The search covers 10 crystals that contain yttrium and looks for a bulk modulus of 69 GPa, allowing 4 GPa. Candidates are calculated singly with PBEsol, using VASP 6.6.1. Each candidate's mean nearest-neighbour distance has been calculated before, and the table below summarizes these results.

| candidate | structure | mean nearest-neighbour distance (Å) |
|---|---|---|
| Y2CdHg | P4/mmm | 3.183 |
| YScInN3 | C2/m | 2.269 |
| YRu3B2 | P6/mmm | 2.310 |
| LuY3Ni4Sb4 | P-43m | 2.700 |
| Y3AlO6 | R3 | 2.031 |
| LuY3Pt4Sb4 | P-43m | 2.809 |
| YScInN3 | Imm2 | 2.286 |
| YAlN2 | P-4m2 | 2.025 |
| YNb | WC type | 3.149 |
| YAlGaN3 | P2_1 | 1.956 |

For crystals that contain yttrium, a larger mean nearest-neighbour distance has mostly been found together with a lower bulk modulus in earlier results. The search uses this to decide which candidate to calculate next. Beginning with YNb, the workflow obtains a bulk modulus of 87 GPa. Since the result lies above the target, a crystal with a larger mean nearest-neighbour distance is taken next: Y2CdHg, at 3.183 Å, which gives 69 GPa. With this value the crystal meets the requirement, and no further candidates need to be calculated.